# Finding the biaxial strain in the (100) plane that gives SnSiO4 (Pmn2_1) a chosen density

This search uses rigid-ion Morse in LAMMPS 22 Jul 2025 to find the biaxial strain in the (100) plane at which SnSiO4 (Pmn2_1) reaches a density of 5.718 g/cm³ within 0.007 g/cm³. Only a fixed set of settings is available for the runs, namely -0.75, 0, +0.75 and +1.5 %.

The first run, at 0 %, gives 5.762 g/cm³. The result so far is too high. Since stretching a crystal usually lowers its density, the next setting should lie on the side that corrects this, so we ran +0.75 %, which gave 5.714 g/cm³. This result meets the target within the tolerance, so we stopped the search at this point. To reach 5.718 g/cm³ exactly, one would need about +0.688 %, as interpolation between the runs shows.